Biaxial strain in the (0001) plane needed for a given band gap in AlGaInSb3 (P3m1)

We look for the biaxial strain in the (0001) plane that brings the band gap of AlGaInSb3 (P3m1) to 0.841 eV, within 0.009 eV, using HSE06 calculations in VASP. Structures had been relaxed with PBEsol before these calculations. The accessible settings are limited to -3.6, -2.4, -1.2 and 0 %.

A first run at 0 % yields 0.663 eV. An extreme setting was tried first, and its value is too low. The search therefore moves to the remaining side, starting with -1.2 %, which yields 0.748 eV. Drawing a straight line through the last two results puts the target near -2.5 %. The run at -2.4 %, the nearest setting, gives 0.819 eV. The change was in the right direction but too small, so the next run is further on, at -3.6 %. It gives 0.844 eV. That is within the tolerance. The search stops here, after four runs. Interpolating between the runs gives about -3.46 % for exactly 0.841 eV.

Summary of all runs, in chronological order:

| strain (%) | band gap (eV) |
|---|---|
| 0 | 0.663 |
| -1.2 | 0.748 |
| -2.4 | 0.819 |
| -3.6 | 0.844 |